Finding a wanted formation energy among crystals of space group I4mm

I sought, among 13 crystals of space group I4mm, a crystal with a formation energy of -1.22 eV/atom within 0.06 eV/atom. The formation energy was computed with PBEsol in VASP 6.6.1, one candidate at a time.

From earlier calculations, the mean nearest-neighbour distance of each candidate is already known. I list these values in the following table.

```
candidate	mean nearest-neighbour distance (Å)
Ba2SrSc2S6	2.60
Al4CoNiRh2	2.52
Al3CuPt	2.62
BaTi2PbO6	2.04
CdSnPbSe3	2.80
NbW2Si3Ge3	2.65
Zr3HfSi4O4	2.23
K4Li4TeS3	2.77
Ce2GaSb4As	3.11
HfGeN2O	1.89
Zr3HfSi4S4	2.58
CaFe2AsP	2.37
Zr3HfSi4Se4	2.66
```

In earlier results for crystals of space group I4mm, the mean nearest-neighbour distance and the formation energy have mostly risen together, a larger mean nearest-neighbour distance going with a higher formation energy. I follow this trend in picking the next candidate. The search starts with BaTi2PbO6. Its formation energy is -2.82 eV/atom. Too low. The next choice is therefore CdSnPbSe3, with a larger mean nearest-neighbour distance of 2.80 Å. Its result is -0.46 eV/atom. A linear estimate from the last two results places the target near a mean nearest-neighbour distance of 2.56 Å. The closest remaining candidate is Zr3HfSi4S4 (2.58 Å), which gives -1.33 eV/atom. The straight line through the previous two points meets the target at a mean nearest-neighbour distance near 2.61 Å. I chose Ba2SrSc2S6, at 2.60 Å, as the nearest remaining candidate and found -2.02 eV/atom. Contrary to expectation, Ba2SrSc2S6 moves the result away from the target. The mean nearest-neighbour distance is thus only a partial guide, but I keep to the search. Since the value falls short of the target, the next candidate should have a larger mean nearest-neighbour distance. I chose K4Li4TeS3 (2.77 Å) and obtained -1.18 eV/atom. I stop here, since this crystal meets the target of -1.22 eV/atom.